# Searching among crystals that contain tungsten for a prescribed formation energy

Which of 10 crystals that contain tungsten has a formation energy of −2.17 eV/atom, within 0.09 eV/atom, is examined here with revPBE in SIESTA 5.4.2, the formation energy being calculated for one candidate at a time.

Each candidate's mean atomic mass, already known, is given in the table below.

\begin{tabular}{lrr}
\hline
candidate & structure & mean atomic mass (u) \\
\hline
TaWSiN & Pmm2 & 101.72 \\
Nb2W3 & I4/mmm & 147.47 \\
HfTiW2O8 & Cmm2 & 60.17 \\
Zr2Nb2WC5 & R-3m & 61.22 \\
Ti2W3 & I4/mmm & 129.45 \\
HfWO5 & I4mm & 63.19 \\
WMoN2 & P3m1 & 76.95 \\
Li2TiWO6 & P4/m & 34.16 \\
NbWO4 & Cmmm & 56.79 \\
NbRe2WP4 & Pmm2 & 96.63 \\
\hline
\end{tabular}

The choice of candidates was guided by earlier results for crystals that contain tungsten, according to which those with a higher mean atomic mass mostly show a higher formation energy.

The first crystal examined is Li2TiWO6, and its formation energy is −2.39 eV/atom.

This result is too low, so a crystal with a higher mean atomic mass is taken next: NbWO4, with a mean atomic mass of 56.79 u. It gives −2.13 eV/atom.

This crystal meets the target within the tolerance and is thus the one being looked for.